### Matching a wanted density of states near the Fermi level among films that contain titanium

We have 8 films that contain titanium and want one with a density of states near the Fermi level of 1.115 states/eV per atom, give or take 0.020 states/eV per atom. Each candidate gets its own PBE calculation in the unnamed plane-wave code. The table below shows the mean nearest-neighbour distance of every candidate, taken from earlier calculations.

| candidate | crystal structure | film | mean nearest-neighbour distance (Å) |
|---|---|---|---|
| ZrTi2O(100) | Cmmm | 4.7 Å | 2.15 |
| TiNbMo2(010) | Imm2 | 8.9 Å | 2.64 |
| TiSi(010) | Pnma | 3.6 Å | 2.49 |
| Ti2Si3Ge(100) | C2 | 4.2 Å | 2.47 |
| TiVO4(100) | I-4m2 | 5.6 Å | 1.85 |
| TiVSi2Ge2(110) | F222 | 4.2 Å | 2.53 |
| TiW2(010) | Cmmm | 6.7 Å | 2.71 |
| Ti2O(10-11) | – | 11 Å, Ti at the surface | 2.09 |

Earlier data on films that contain titanium suggest that the mean nearest-neighbour distance and the density of states near the Fermi level rise together: a larger mean nearest-neighbour distance mostly comes with a higher density of states near the Fermi level. The choice of candidates follows this. TiSi(010) goes first, with a density of states near the Fermi level of 0.856 states/eV per atom. The result falls short. The next candidate, TiW2(010), has a larger mean nearest-neighbour distance of 2.71 Å and yields 1.169 states/eV per atom. A linear estimate from the last two results points to a mean nearest-neighbour distance near 2.67 Å. The closest candidate left is TiNbMo2(010), at 2.64 Å, which yields 1.120 states/eV per atom. This crystal fits the target, and the search finishes after three runs.